Matching a desired mean nearest-neighbour distance within crystals that contain aluminium

Using VASP 6.6.1 at the SCAN level, we calculate the mean nearest-neighbour distance of 11 crystals that contain aluminium one at a time until a value of 1.88 Å, within 0.04 Å, is found. Each candidate is listed below together with its mean atomic mass, which is known beforehand.

| candidate | structure | mean atomic mass (u) |
|---|---|---|
| AlBiO3 | I4/mcm | 56.8 |
| AlInAs2 | P-4m2 | 72.9 |
| Al2AsN | P3m1 | 35.7 |
| Al2GaAs3 | I-4m2 | 58.1 |
| KAlF4 | I-4m2 | 23.7 |
| GaAlN2 | P-4m2 | 31.2 |
| Al2InN3 | Cm | 35.1 |
| Sc3Al3Ga2Ru | P-62m | 50.7 |
| AlB2PN2 | P3m1 | 17.9 |
| Sc3Al3Ga2Ir | P-62m | 60.8 |
| AlB3N4 | P-4m2 | 14.4 |

The choice of candidates is guided by the observation, from earlier results for crystals that contain aluminium, that a higher mean atomic mass tends to coincide with a larger mean nearest-neighbour distance.

AlInAs2 is calculated first and gives 2.51 Å.

The result is above the target, so Al2InN3, with a lower mean atomic mass of 35.1 u, is calculated next and gives 1.93 Å.

A straight line through the last two results places the target at a mean atomic mass of about 31.8 u. Of the remaining candidates, GaAlN2 (31.2 u) comes closest and gives 1.90 Å.

As this matches the target within the tolerance, the crystal sought has been found and the search terminates.